## The elastic constant C33 across crystals that contain oxygen and the search for a target value

Among 11 crystals that contain oxygen, we look for an elastic constant C33 of 91.77 GPa, allowing a tolerance of 7.00 GPa. The elastic constant C33 is computed with MACE-MPA-0 in MACE 0.3.16, one candidate at a time.

As a starting point, the table below gives the formation energy of each candidate, taken from earlier calculations.

<table>
<tr><th>candidate</th><th>structure</th><th>formation energy (eV/atom)</th></tr>
<tr><td>Mg4ZnO5</td><td>I4/m</td><td>-2.5598</td></tr>
<tr><td>Al3InO6</td><td>R-3</td><td>-2.7283</td></tr>
<tr><td>CaCdO2</td><td>P4/mmm</td><td>-2.1439</td></tr>
<tr><td>ZrHgSeO2</td><td>P4/mmm</td><td>-1.7476</td></tr>
<tr><td>BaCa3Sb2O</td><td>I4mm</td><td>-1.6663</td></tr>
<tr><td>Ba2SrRu3O9</td><td>P4/mmm</td><td>-1.8711</td></tr>
<tr><td>Ba4ScTa2SbO12</td><td>P4/mmm</td><td>-2.9391</td></tr>
<tr><td>GaInO3</td><td>R-3</td><td>-1.8354</td></tr>
<tr><td>ZnCd4O5</td><td>I4/m</td><td>-1.1853</td></tr>
<tr><td>LaAgTeO</td><td>P3m1</td><td>-1.5728</td></tr>
<tr><td>CaZnCd2O4</td><td>P3m1</td><td>-1.6709</td></tr>
</table>

In crystals that contain oxygen, as earlier results show, those with a higher formation energy mostly have a lower elastic constant C33. The search is directed accordingly.

1. Starting with CaZnCd2O4, we obtain an elastic constant C33 of 104.38 GPa.
2. Since the result is too high, the next candidate should have a higher formation energy. We choose LaAgTeO, with -1.5728 eV/atom, and obtain 91.16 GPa.

This value agrees with the target of 91.77 GPa within the tolerance, so this crystal is the one looked for.